**Choosing the share of Pb replaced by Sn for PbSe (rock salt) to reach a set longitudinal speed of sound**

The target is a longitudinal speed of sound of 4.000 km/s for PbSe (rock salt), to within 0.030 km/s. Runs with PBEsol in VASP at different values of the share of Pb replaced by Sn are used to locate it. The available settings for this search are 0, 25, 50, 75 and 100 %, so the answer has to be taken from these alone.

The initial setting is 75 %, and it gives 3.784 km/s. That result is too low. To see which direction raises it, a second run is made at 100 %, giving 3.983 km/s. The search is therefore complete after two runs.